**Finding the strain along [0001] under uniaxial stress that gives B2SbAs (R3m) the band gap we want**

Here we're looking for the strain along [0001] under uniaxial stress that gives B2SbAs (R3m) a band gap of 0.77 eV, within 0.01 eV. The calculations are done with PBE in CP2K 2026.2. We can only run it at -2, -1, 0, +1 and +2 %, so those are the settings to pick from.

At 0 %, the result is 0.79 eV. That's too high, and from one run we can't tell which way to go, so we try +1 %. It gives 0.76 eV. This is close enough to 0.77 eV, within the tolerance, so the search is done after two runs. For the record, interpolation between the runs puts exactly 0.77 eV at about +0.67 %.